## Strain along [001] under uniaxial stress as a handle on the uniaxial stress of W3MoO12 (P4)

We look for the strain along [001] under uniaxial stress at which W3MoO12 (P4) has a uniaxial stress of −2.8 GPa, within 0.2 GPa, using PBE in SIESTA 5.4.2. The set of possible settings is limited to -2, -1, +1 and +2 %.

Our first run is at +2 %. It yields 1.5 GPa. Our value is too high. It is known that more stretching needs more tensile stress. Following that, we try −1 % and obtain −0.9 GPa. We are closer, but not there yet. Going further, to −2 %, gives −2.8 GPa. This meets the target of −2.8 GPa within the tolerance, so no further runs are needed. In total the search took three runs.

For reference, here are all the runs in the order they were carried out.

```
strain (%)  uniaxial stress (GPa)
2                             1.5
−1                           −0.9
−2                           −2.8
```